**Formation energy among crystals that contain boron**

Among 14 crystals that contain boron, one is sought whose formation energy equals −0.8989 eV/atom, to within 0.0400 eV/atom. Candidates are calculated one after another with RPA@r2SCAN, using VASP. The atomic positions and cell shapes were taken from earlier relaxations carried out with HSE06.

For all candidates, the mean atomic mass is available beforehand and appears in the table that follows.

| candidate | structure | mean atomic mass (u) |
|---|---|---|
| InBN2 | R3m | 38.4 |
| B4AsN3 | P-43m | 20.0 |
| Ga3BN4 | P-43m | 34.5 |
| B4As3N | P-43m | 35.3 |
| GaBN2 | R3m | 27.1 |
| B4AsP3 | Cm | 26.4 |
| ScB3N4 | Amm2 | 16.7 |
| LiAgB2O4 | I-4 | 25.1 |
| ScBN2 | R3m | 20.9 |
| B4As3P | Cm | 37.4 |
| LiAgB2S4 | I-4 | 33.1 |
| B2SbAs | Cm | 54.6 |
| GaB3N4 | P-43m | 19.8 |
| B2AsP | Cm | 31.9 |

In crystals that contain boron, a higher mean atomic mass has usually been associated with a higher formation energy. This observation, limited to crystals that contain boron, guides the order in which candidates are examined. The initial candidate, InBN2, gives a value of 0.1126 eV/atom. Since the value exceeds the target, the search turns to a crystal with a lower mean atomic mass, namely GaB3N4 (19.8 u). The result is −0.7847 eV/atom. Joining the last two results by a straight line indicates a mean atomic mass of roughly 17.4 u for the target. The nearest remaining candidate is ScB3N4 (16.7 u), which gives −0.8879 eV/atom. The value lies within the tolerance of the target, and the crystal sought has been identified after three runs.